Finding the strain along [11-20] under uniaxial stress that gives NbCo6Mo (P-6m2) a chosen volume per atom

At which strain along [11-20] under uniaxial stress does the volume per atom of NbCo6Mo (P-6m2) reach 11.59 Å³, within 0.01 Å³? Calculations with PBE in VASP answer this. Calculations are available only at -3.6, -2.4, -1.2 and 0 %.

The first run is made at 0 %. The result is 11.73 Å³. The last result was too high. In general, stretching a crystal usually gives it more volume. This led to -2.4 % as the next setting, with a result of 11.60 Å³. The value is within the tolerance of the target, so the search stopped.